The question was at which share of B replaced by Al the lattice parameter c of B2SbAs (R3m) would come to 41.08 Å, with a tolerance of 0.10 Å. Calculations with MACE-MPA-0 in MACE were used to answer it. Runs were limited to 0, 25, 50, 87.5 and 100 %, and the answer was sought among these settings only.

Starting at 50 %, the calculation returned 38.61 Å. The value was below the target. Since a single run gave no direction, we tried 0 % next, which gave 35.22 Å. A straight line through the last two runs reached the target at about 86 %. The nearest available setting was 87.5 %, which gave 40.79 Å. The change was in the right direction but too small, so we went on to 100 % and obtained 41.40 Å. The target of 41.08 Å lay between the results for 87.5 % and 100 %, but neither came within the tolerance. The closest was 87.5 %, with 40.79 Å. A straight line between the two results reached the target at about 93 %.